## Tuning the change in volume per atom of ZnSnO2 (Pm) through the pressure

The aim of this part of the work was to locate the pressure for which the change in volume per atom of ZnSnO2 (Pm) equals -2.9 % within a tolerance of 0.4 %. The calculations were carried out with rev-vdW-DF2 in VASP. Since runs are possible only at 0.5, 1, 1.5 and 2 GPa, the answer is restricted to these values.

An initial calculation at 1.5 GPa yields -8.5 %. This value is too low, and since a single run does not show in which direction to proceed, a second calculation was performed at 1 GPa, giving -5.8 %.

Drawing a straight line through the last two points suggests that the target is reached at roughly 0.46 GPa. At the nearest available setting, 0.5 GPa, the calculation yields -3.0 %. This is close enough to the target of -2.9 % to fall within the tolerance, which ended the search.